# A numerical search through crystals of space group F-43m for a wanted density

The question is which of 11 crystals of space group F-43m has a density of 8.3 g/cm³, within 0.2 g/cm³. I calculate the density for one candidate at a time with r2SCAN in GPAW.

The candidates and their known mean atomic masses:

| candidate | mean atomic mass (u) |
|---|---|
| Li2AlRh | 35.9 |
| InCu2Ag | 87.4 |
| BaSrZrHfO6 | 59.1 |
| LiMgHgPd | 84.6 |
| Li2InCu | 48.1 |
| Li2CuSn | 49.0 |
| Li2GaRh | 46.6 |
| Mg4SiSnO8 | 26.6 |
| MnGa4FeO8 | 37.0 |
| Li2InRh | 57.9 |
| TlO4F | 47.9 |

In earlier results for crystals of space group F-43m, the ones with a higher mean atomic mass have mostly shown a higher density. This guides which candidate I try next.

1. I begin with Li2InCu and obtain a density of 5.1 g/cm³.
2. Since the result falls short of the target, I choose InCu2Ag, with a higher mean atomic mass of 87.4 u. It yields 9.4 g/cm³.
3. With the result above the target, I go to a lower mean atomic mass and calculate LiMgHgPd (84.6 u). It gives 8.3 g/cm³.

This crystal is the one I was looking for, so the search ends here.